# Search over biaxial strain in the (100) plane for a set density of HfTiNi2Sn2 (Pmn2_1)

Target: a density of 8.306 g/cm³ for HfTiNi2Sn2 (Pmn2_1), within 0.020 g/cm³. To get there, the biaxial strain in the (100) plane is changed and each run is calculated in GPAW 26.7.0 with PBE. We can set up runs at 0, +1.5, +3 and +4.5 % and at no other setting.

Run 1, at 0 %, yields 8.785 g/cm³. Current value too high. As stretching a crystal usually lowers its density, +1.5 % is the setting to try now. It gives 8.618 g/cm³. A straight line through the last two runs reaches the target at about +4.3 %. The nearest available setting is +4.5 %, which gives 8.308 g/cm³. That is within the tolerance of the target, so the search stops here.